## Ni7IrSi8 (Cm): matching a target mean nearest-neighbour distance by adjusting the biaxial strain in the (001) plane

Using UPET 0.3.1 with PET-OMat-S, we search for the biaxial strain in the (001) plane at which Ni7IrSi8 (Cm) has a mean nearest-neighbour distance of 2.3111 Å, to within 0.0009 Å. Runs can be done at 0, +1, +2 and +3 %, but not at any setting in between or beyond.

The search begins at +2 %, with a result of 2.3169 Å. So far the value is too high. Since stretching a crystal usually moves its atoms apart, the next setting to try is +1 %, which gives 2.3112 Å. This lies within the tolerance, and we stop here after two runs.